Finding the biaxial strain in its plane at which HfO2 (single layer) reaches a given ionisation energy

We want to find the biaxial strain in its plane that brings the ionisation energy of HfO2 (single layer) to 8.27 eV, with a tolerance of 0.02 eV, using WC calculations in GPAW. The calculations were done on structures relaxed beforehand with a separate method, PBE. Only the settings -1.2, 0, +1.2 and +2.4 % are open to calculation, so the search proceeds over this list alone.

A first calculation at 0 % yields 8.13 eV. This is too low, and a single run does not tell us which way to go, so we make a second run at −1.2 %. It gives 8.26 eV. That is close enough to 8.27 eV to meet the tolerance, and the search is therefore finished.